We look for the biaxial strain in the (0001) plane at which MgZn3S4 (P3m1) has a minimum direct gap of 2.26 eV, within 0.01 eV, and run PBEsol calculations in VASP to find it. We pick the answer from 0, +1, +2 and +3 %, because those are the only settings we can run.

We begin with +1 %, which gives 2.23 eV.

Since the value is too low and one point gives no direction, we add a run at 0 %, which yields 2.26 eV. That is within the tolerance, so no further runs are needed.